At which share of Li replaced by Na does the formation energy of Li4VInO6 (Cm) equal -1.9142 eV/atom, within 0.0080 eV/atom? The question is answered by PBEsol calculations in Quantum ESPRESSO. Calculations can be carried out only at the following settings: 0, 25, 50, 75 and 100 %.

The initial run is made at 50 % and gives -1.9438 eV/atom. This value is too low, and a single run does not show which way to go. A second run is therefore made at 75 %, giving -1.9287 eV/atom.

The straight line through the two most recent points crosses the target at about 99 %. A run at 100 %, the nearest available setting, gives -1.9091 eV/atom. As this is within the tolerance of the target value, no further runs were made. The search required three runs.